The search covers 10 crystals of space group Cm that contain phosphorus. The target is a Young's modulus of 69 GPa with a tolerance of 2 GPa, and each candidate is calculated singly with PET-OMat-S+D3(BJ) in UPET.

The formation energy of every candidate is known from earlier calculations. The following table collects these values.

| candidate | formation energy (eV/atom) |
|---|---|
| Ga2AsP | -0.3426 |
| Al2AsP | -0.4910 |
| AlGa2AsP2 | -0.4155 |
| AlGaIn4As3P3 | -0.2309 |
| AlGa2SbP2 | -0.3031 |
| GaIn4Sb2P3 | -0.1092 |
| SiGeP2 | -0.0666 |
| AlGaInP3 | -0.3695 |
| In2AsP | -0.1727 |
| Al7InSb4As2P2 | -0.2115 |

For crystals of space group Cm that contain phosphorus, the Young's modulus has mostly decreased as the formation energy increased in earlier results. The choice of the next candidate follows this pattern.

1. AlGaInP3 is calculated first. The result is 104 GPa.
2. Too high a value calls for a higher formation energy. The candidate GaIn4Sb2P3, with -0.1092 eV/atom, is calculated next and gives 68 GPa.

This crystal meets the target of 69 GPa within the tolerance. Two runs were needed in total.